Among 14 crystals of space group Pm, a crystal with a minimum optical phonon frequency of 70.5 cm⁻¹, within 3.0 cm⁻¹, was sought. The minimum optical phonon frequency was calculated for one candidate at a time with PET-OMat-S in UPET.

The bulk modulus of each candidate, taken from earlier calculations, is listed below.

| candidate | bulk modulus (GPa) |
|---|---|
| Ni3Cu2AuSn2 | 135 |
| YAlIn2N4 | 126 |
| Cd4Te2SeS | 40 |
| Ni2PtIrSi4 | 178 |
| Cu3AgAs4S4 | 61 |
| TiCoNi2Ge4 | 117 |
| Ni3PdPt2Si2 | 193 |
| CoNi2IrSi4 | 179 |
| NiAg5Sn2 | 74 |
| ZrHfNi2Si4 | 140 |
| CoPd3Pt2Si3 | 166 |
| BaCaSb4 | 31 |
| Ti3CoNi4Si4 | 172 |
| AlIn2SbN2 | 67 |

Within crystals of space group Pm, earlier results link a higher bulk modulus to a higher minimum optical phonon frequency in most cases. The candidates were chosen on this basis.

The calculation for Cd4Te2SeS, taken first, yields 25.0 cm⁻¹. The result is too low. The next candidate, Ni3Cu2AuSn2, has a higher bulk modulus (135 GPa) and gives 46.9 cm⁻¹. This is below the target, so a crystal with a higher bulk modulus was chosen next: CoNi2IrSi4, whose bulk modulus is 179 GPa. It gives 123.8 cm⁻¹. From a straight line through the previous two results, the target corresponds to a bulk modulus of about 149 GPa. ZrHfNi2Si4, at 140 GPa, is nearest among those left. Its result is 91.5 cm⁻¹. The search was stopped after four runs. According to the results so far and the rule used to select candidates, the sought crystal should have a bulk modulus in the range 135 GPa to 140 GPa. No untried candidate lies in this range, and the closest value obtained was 91.5 cm⁻¹, for ZrHfNi2Si4.